The question is which of 10 films that contain lead has an electron affinity of 3.557 eV, within 0.060 eV. The electron affinity is calculated with r2SCAN in GPAW 26.7.0, one candidate at a time.

Earlier calculations already give the band gap of every candidate. They are listed below.

```json
[
  {"candidate": "Pb3TeSe2(001)", "crystal structure": "Immm", "film": "13.2 Å", "band gap (eV)": 1.2},
  {"candidate": "PbHBrO(100)", "crystal structure": "Pnma", "film": "10.9 Å", "band gap (eV)": 3.2},
  {"candidate": "PbClF(11-20)", "crystal structure": "P6_3/mmc", "film": "4.3 Å", "band gap (eV)": 4.5},
  {"candidate": "Pb2TeS(11-20)", "crystal structure": "R-3m", "film": "8.9 Å", "band gap (eV)": 1.4},
  {"candidate": "CdPbSeS(11-20)", "crystal structure": "P3m1", "film": "4.1 Å", "band gap (eV)": 1.1},
  {"candidate": "MgPbSeS(11-20)", "crystal structure": "P-6m2", "film": "9.9 Å", "band gap (eV)": 1.4},
  {"candidate": "SnPb4S5(010)", "crystal structure": "Immm", "film": "5.8 Å", "band gap (eV)": 1.8},
  {"candidate": "MgPbTeSe(11-20)", "crystal structure": "R3m", "film": "8.5 Å", "band gap (eV)": 1.9},
  {"candidate": "Pb6Te5Se(10-10)", "crystal structure": "P-3m1", "film": "11.7 Å", "band gap (eV)": 0.7},
  {"candidate": "Pb2SeS(100)", "crystal structure": "P4/nmm", "film": "6.4 Å", "band gap (eV)": 0.8}
]
```

The choice of candidates rests on earlier results for films that contain lead: those with a larger band gap mostly have a smaller electron affinity.

The first candidate is CdPbSeS(11-20), with an electron affinity of 4.313 eV.

The result is above the target, so I took PbHBrO(100), with a larger band gap of 3.2 eV. It gives 3.563 eV.

That meets the target of 3.557 eV, and the search stops after two runs.